## Finding the pressure that gives B6P (R-3m) a target volume per atom

The volume per atom of B6P (R-3m) depends on the pressure, and the task is to find the setting at which it equals 8.44 Å³ within 0.03 Å³. All calculations use PBEsol in GPAW 26.7.0. The calculations are possible at the settings 0, 5, 10 and 15 GPa and at no others.

As a starting point, a run at 0 GPa yields 8.66 Å³. So far the value is too high. Since pressure lowers the volume per atom, the next setting should lie on the side that corrects this, and 10 GPa was chosen. It gave 8.28 Å³.

The last two runs define a straight line that crosses the target at about 5.8 GPa. Of the available settings, 5 GPa is closest, and it yields 8.46 Å³. With this result the target of 8.44 Å³ is met within the tolerance, and the search ends.